This search looked for a crystal among 8 crystals of three elements whose minimum optical phonon frequency came to 111.61 cm⁻¹ within 4.00 cm⁻¹, calculating each candidate in turn with optB88-vdW in SIESTA 5.4.2.

The volume per atom of each candidate was known from earlier calculations and is listed in the table below.

```
candidate             volume per atom (Å³)
TaNbC2 (P-6m2)                        11.7
NaSrP (half-Heusler)                  28.9
TaNbIr2 (P4/mmm)                      16.0
RbKAu2 (Heusler)                      30.6
LiMgSb (P4/nmm)                       22.1
GaBN2 (R3m)                            8.9
PtSnS4 (P2/m)                         21.0
NiPtRu2 (Pmmm)                        13.7
```

Among crystals of three elements, a larger volume per atom had mostly gone with a lower minimum optical phonon frequency in earlier results, and the candidates were chosen accordingly.

1. First, LiMgSb was calculated, giving 74.50 cm⁻¹.
2. The result fell short of the target, and PtSnS4, whose volume per atom was 21.0 Å³, was chosen for its smaller volume per atom. It gave 99.44 cm⁻¹.
3. This was too low, so a crystal with a smaller volume per atom came next: TaNbIr2, with 16.0 Å³. It gave 82.98 cm⁻¹.
4. The result for TaNbIr2 moved away from the target, against the rule of thumb, so the volume per atom was not all that counted. The search went on. Since the value was below the target, the search moved to a smaller volume per atom with TaNbC2, at 11.7 Å³, which gave 110.88 cm⁻¹.

This crystal was the one sought, and no further candidates were examined.